### Setting the Debye temperature of SiO2 (rutile) by adjusting the pressure

At which pressure does the Debye temperature of SiO2 (rutile) come to 1207.0 K, within 2.0 K? This is determined here with PBEsol calculations carried out in Quantum ESPRESSO 7.5. For this question, the available settings are 0, 4, 8 and 16 GPa. Runs at any setting in between cannot be made.

The initial run is made at 0 GPa and gives 1165.5 K. With the first run at an extreme setting and its value too low, all remaining choices lay on one side. Of these, 4 GPa was taken next. Its result was 1179.6 K. By a linear estimate from the two most recent runs, the target lies at about 11.8 GPa. The calculation at the nearest available setting, 8 GPa, gives 1190.9 K. Drawing a straight line through the last two runs places the target near 13.7 GPa. The closest setting that can be used is 16 GPa, and there the result is 1205.7 K. This result lies close enough to the target, so no further runs are needed.